Target: an ionisation energy of 6.97 eV, give or take 0.04 eV. Candidates: 10 films that contain phosphorus. Method: PBE0@PBE in GPAW 26.7.0, one crystal per run. All structures were first relaxed with PBE. The calculations here then started from them.

For every candidate, the band gap is available from earlier calculations. They are listed below.

| candidate | crystal structure | film | band gap (eV) |
|---|---|---|---|
| Ga5AsP4(010) | Cm | 3.9 Å | 3.2 |
| ZnP2O6(001) | C2/c | 7.1 Å | 4.6 |
| Al3Ga2As2P3(100) | Imm2 | 4.0 Å | 3.4 |
| Na3PSe4(001) | P-42_1c | 11.2 Å | 3.2 |
| Al3As2P(11-20) | P3m1 | 8.0 Å | 2.6 |
| AlIn2As2P(010) | Cm | 8.4 Å | 2.5 |
| Ga5Sb3P2(110) | – | 11 Å, P at the surface | 1.3 |
| GaP(10-10) | wurtzite | 10.1 Å | 2.9 |
| Al2GaP3(010) | Imm2 | 5.8 Å | 1.9 |
| Al6Ga4As5P5(100) | – | 8 Å, P at the surface | 2.6 |

For films that contain phosphorus, earlier results point one way: a larger band gap mostly comes with a higher ionisation energy. The choice of candidate follows this.

Starting with Al6Ga4As5P5(100), we get an ionisation energy of 6.16 eV. Below target. Next is Al3Ga2As2P3(100), with a larger band gap of 3.4 eV. Result: 6.52 eV. A linear estimate puts the required band gap at about 4.4 eV. Among the remaining crystals ZnP2O6(001), at 4.6 eV, is nearest. Its result is 8.59 eV. So this is where the search stops. Going by the results so far and the rule we used to pick candidates, the crystal we want should have a band gap between 3.4 eV and 4.6 eV. None of the untried candidates falls in that range. The closest we got was Al3Ga2As2P3(100)'s, at 6.52 eV.